Using GFN1-xTB as run in tblite 0.8.0, calculations are performed for AlGaAsP (Pmm2) at several values of the pressure until its lattice parameter a lies within 0.01 Å of 3.96 Å. It should be kept in mind that the runs are restricted to the settings 0, 1.5, 3 and 4.5 GPa.

The initial run is made at 0 GPa and gives 3.98 Å. Pressure usually shortens the lattice parameters, as is known from physics. With the current value too high, this fixes the side on which the next setting lies, and 3 GPa was therefore run. Its result was 3.93 Å. By a linear estimate from the two most recent runs, the target lies at about 1.2 GPa. The calculation at the nearest available setting, 1.5 GPa, gives 3.96 Å. With this result the target of 3.96 Å is met within the tolerance, and the search ends.